**Finding the biaxial strain in the (11-20) plane that gives KNbO3 (R3m) a target volume per atom**

Here we search for the biaxial strain in the (11-20) plane that brings the volume per atom of KNbO3 (R3m) to 14.102 Å³ within 0.040 Å³, using PET-OMat-S in UPET 0.3.1. Keep in mind that runs are possible only at -2, -1, 0, +1 and +2 %.

We begin with -1 %, which gives 13.511 Å³. The value so far is too low. Since stretching a crystal usually gives it more volume, the next run uses +1 %, which gives 13.892 Å³. The linear estimate from the two latest results is about +2.1 %. The closest setting to that is +2 %, which gives 14.099 Å³. With this, we are within the tolerance of the target, and no further runs are needed.

The following table summarises the runs discussed so far, from first to last.

```
strain (%),volume per atom (Å³)
-1,13.511
1,13.892
2,14.099
```